We want the biaxial strain in the (0001) plane at which LaFeNi4 (P-6m2) has a volume per atom of 14.150 Å³. A deviation of up to 0.020 Å³ is acceptable. The calculations use PBEsol in VASP. Runs are available only at 0, +0.75, +1.5 and +2.25 %.

First run: at +2.25 %, the result is 14.269 Å³. So far the value is too high. We know that stretching a crystal usually gives it more volume. The search therefore moves to +1.5 %. The result is 14.140 Å³. This meets the target within the tolerance. The search took two runs.